**Finding a given formation energy among crystals of three elements**

I looked for a crystal among 8 crystals of three elements with a formation energy of -1.76 eV/atom within 0.09 eV/atom, calculating one candidate at a time with SevenNet-l3i5 in SevenNet.

Each candidate's mean atomic mass is known beforehand and listed here.

```
candidate  structure  mean atomic mass (u)
InB4Sb5           Cm                    77
TaVC2           R-3m                    64
SrRuO3        I4/mcm                    47
Si3SnO8         C2/m                    28
HfSnO4          P2/c                    60
TaSi2C3         Imm2                    46
Fe3Co2Pd5       C2/m                    82
NbAsO5            Cc                    35
```

In earlier results for crystals of three elements, the formation energy was mostly higher where the mean atomic mass was higher. I took this as the guide for the search.

First candidate: InB4Sb5, giving 0.40 eV/atom.

The result is above the target, so I took TaSi2C3, with a lower mean atomic mass of 46 u. It gives -0.08 eV/atom.

Above the target. Si3SnO8 has a lower mean atomic mass, 28 u, and gives -2.27 eV/atom.

A straight line through the last two results puts the target at a mean atomic mass of about 32 u. Of those left, NbAsO5 comes nearest (35 u), and it gives -1.73 eV/atom.

That meets the target of -1.76 eV/atom, and the search stops after four runs.